# Searching among single layers that contain chlorine for a target electron affinity

This section seeks, among 13 single layers that contain chlorine, one whose electron affinity is 3.57 eV within 0.10 eV. Each candidate is calculated in turn with PBE in CP2K. From earlier calculations, the band gap is available for every candidate. These values appear in the table that follows.

```
candidate  band gap (eV)
CdGeCl6            2.414
GaClO              1.266
YCl3               5.032
AgPb4ClO4          2.742
BiClO              2.537
TiCdCl6            2.007
AsTeCl             1.622
CaCl2              5.869
Cd2I2BrCl          2.534
LuYCl6             5.091
PbCl2              3.035
Cd2I3Cl            2.319
ScTeCl             2.046
```

As earlier results for single layers that contain chlorine show, those with a larger band gap tend to have a smaller electron affinity, which serves as a guide in choosing candidates.

For ScTeCl, the first candidate, the electron affinity comes out as 4.92 eV. Too high a result points to a larger band gap, and PbCl2, at 3.035 eV, is calculated next, yielding 4.44 eV. From a straight line through the last two points, a band gap of about 4.828 eV should meet the target. The nearest candidate left is YCl3, at 5.032 eV, giving 3.44 eV. Taken together, the three runs narrow the expected band gap of the wanted crystal to the range between 3.035 eV and 5.032 eV, with 3.57 eV as the aim. None of the candidates not yet tried lies in that range, so the search stops here. The closest value obtained was 3.44 eV, for YCl3.